This study searches 10 single layers that contain chlorine for an ionisation energy of 7.741 eV within 0.050 eV. Each candidate is evaluated in turn with PW91 as implemented in SIESTA. For each candidate, the band gap is already available from earlier calculations and is reported below.

```
candidate  band gap (eV)
AlCl3                5.3
MnCdCl4              2.3
CrCl3                1.8
Al2Cl5F              5.3
ScCl3                3.8
PbCl2                3.1
LaCl3                4.5
LuCl3                5.1
CrBr2Cl              1.5
GaCl3                3.7
```

For single layers that contain chlorine, earlier data suggest that the ionisation energy is mostly higher where the band gap is larger, which is used to direct the search.

The initial calculation, for ScCl3, returns an ionisation energy of 8.032 eV. As this exceeds the target, a crystal with a smaller band gap is chosen next: PbCl2, with 3.1 eV, which gives 7.490 eV. A straight line through the last two results places the target at a band gap of about 3.4 eV. Of the remaining candidates, GaCl3 (3.7 eV) comes closest and gives 7.784 eV. The result agrees with 7.741 eV within the tolerance, so this crystal is the one sought.